For Ge6TeSe5 (C2/m), the strain along [010] under uniaxial stress is sought at which the transverse strain comes to -0.430 %, within 0.050 %. Each run is a calculation with MACE-MPA-0 in MACE. The set of settings at which calculations were possible is limited to -1, -0.5, +0.5 and +1 %.

The search begins at -0.5 %, where the value obtained is 0.228 %. At this stage the result is too high. It is known that a crystal that is stretched in one direction usually shrinks across it, and the search therefore moves to +0.5 %. This setting gives -0.228 %.

Drawing a straight line through the two most recent results suggests about +0.94 %. The run is therefore made at +1 %, the nearest available setting, and yields -0.449 %. With this result inside the tolerance, the search is complete after three runs.

A summary of all runs, in the sequence in which they were made, is provided below.

```
strain (%)  transverse strain (%)
-0.5                        0.228
0.5                        -0.228
1                          -0.449
```